**Which of the crystals that contain zirconium has the wanted density?**

The task is to pick from 12 crystals that contain zirconium the one whose density comes within 0.200 g/cm³ of 5.697 g/cm³. Calculations with SevenNet-l3i5 in SevenNet 0.13.0 are run for one candidate at a time.

The mean atomic mass is already known for every candidate and is listed in the table below.

| candidate | structure | mean atomic mass (u) |
|---|---|---|
| Zr2HfSnO8 | I-4 | 50.64 |
| ZrTiN | P4/nmm | 51.03 |
| Zr2HfTiS4O4 | C2 | 50.09 |
| CaZrAg2Te4 | Cmm2 | 107.18 |
| Zr3Hf2S10 | C2/m | 63.42 |
| Ba2SrZr3O9 | Cmm2 | 52.00 |
| ZrTiPb2O6 | P4/mcc | 64.95 |
| Ba3ZrTi2O9 | P-3m1 | 49.53 |
| ZrHfPb2O6 | P4mm | 78.01 |
| MgZr2O5 | Cmcm | 35.84 |
| ZrHfTi2Si8 | Pm | 49.18 |
| Zr4PdPt3Si4 | Pm | 97.41 |

Earlier results give a useful hint here. For crystals that contain zirconium, a higher mean atomic mass mostly goes together with a higher density, so we can use the mean atomic mass of each candidate to guide the choice. First we calculate Zr2HfTiS4O4 and obtain a density of 4.542 g/cm³. Since the result is too low, we choose ZrTiPb2O6, whose mean atomic mass of 64.95 u is higher. The calculation gives 7.942 g/cm³. Joining the last two results by a straight line, we expect the target near a mean atomic mass of 55.14 u. The closest remaining candidate is Ba2SrZr3O9, at 52.00 u, which yields 5.673 g/cm³. We have therefore found the crystal we were looking for, after three runs in total.